Aim: find the biaxial strain in the (0001) plane at which Al5InN6 (P3m1) has a mean nearest-neighbour distance of 1.885 Å, within 0.001 Å. Method: LDA, run in GPAW. Calculations are limited to -2.4, -1.6, -0.8 and 0 %.

The search begins at −0.8 %, which gives 1.892 Å. −1.6 % is tried next because the value so far is too high and stretching a crystal usually moves its atoms apart. The result is 1.889 Å. A straight line through the last two runs reaches the target at about −2.67 %. The nearest available setting, −2.4 %, gives 1.885 Å. This is close enough, and the search ends.